The Young's modulus of crystals that contain barium and the choice of a crystal

Calculations with LDA in Quantum ESPRESSO, one candidate at a time, are to find which of 15 crystals that contain barium has a Young's modulus of 89.7 GPa within 10.0 GPa. For each candidate the formation energy is known from earlier calculations and appears in the following table.

```
candidate         structure  formation energy (eV/atom)
BaCd3F8               Pm-3m                     -2.7077
BaLiH3     cubic perovskite                     -0.6796
Ba2AsCl                R-3m                     -1.7985
BaTiS3                  R3m                     -1.8333
BaHF           half-Heusler                     -2.3507
BaZrO3     cubic perovskite                     -3.6786
Ba2TaAlO6             Fm-3m                     -3.4191
Ba3PbSe4              Pm-3m                     -1.6630
Ba2ClF3               Pn-3m                     -3.5723
Ba3ZnCd2              P-3m1                     -0.2503
BaSrTi2O6             Fm-3m                     -3.5412
Ba3CdO4               Pm-3m                     -2.2959
Ba3Zn2Cd              P-3m1                     -0.1874
BaTaO3     cubic perovskite                     -3.2927
BaNbO3     cubic perovskite                     -3.2693
```

Among crystals that contain barium, a higher formation energy has mostly come with a lower Young's modulus in earlier results, which guides the selection.

Starting with BaZrO3, the result is 260.3 GPa. Too high. Moving to a higher formation energy, the next candidate is Ba2AsCl (-1.7985 eV/atom), which gives 46.5 GPa. Drawn through the last two results, a straight line meets the target at a formation energy of about -2.1784 eV/atom. Nearest among those left is Ba3CdO4, at -2.2959 eV/atom. It yields 103.2 GPa. Since the result is too high, BaTiS3 is taken next, with its higher formation energy of -1.8333 eV/atom. It gives 93.0 GPa. This is the crystal in question, and no further candidates need be examined.